We look among 13 crystals that contain calcium for one with an effective hole mass of 2.1 mₑ, within 0.1 mₑ. The effective hole mass is calculated for one candidate at a time, with PBEsol+D3 in SIESTA. For each candidate, the band gap is known from earlier calculations. The values are as follows.

| candidate | structure | band gap (eV) |
|---|---|---|
| Ca4H3F5 | P-43m | 4.753 |
| CaSi2O5 | C2/c | 5.027 |
| K2CaC2O6 | R-3m | 4.335 |
| Ca6Si2SO | C2/m | 0.547 |
| Ca2ZnCl2O2 | I4/mmm | 2.101 |
| SrCaO4 | I422 | 2.471 |
| SrCaS2 | P4/mmm | 2.204 |
| CaSe | rock salt | 2.042 |
| CaCdC2O6 | R-3 | 3.623 |
| Ca2AsCl | R-3m | 1.272 |
| CaSiO3 | cubic perovskite | 3.837 |
| CaCO3 | R-3c | 4.958 |
| Ca2MgZnI2N2 | Cmm2 | 0.607 |

The choice follows a trend from earlier results for crystals that contain calcium: where the band gap is larger, the effective hole mass is mostly larger.

1. A first calculation, for CaSi2O5, gives 2.3 mₑ.
2. Since the value is too high, we try Ca4H3F5. Its band gap of 4.753 eV is smaller. The result is 2.1 mₑ.

It meets the target within the tolerance. The search ends after two runs.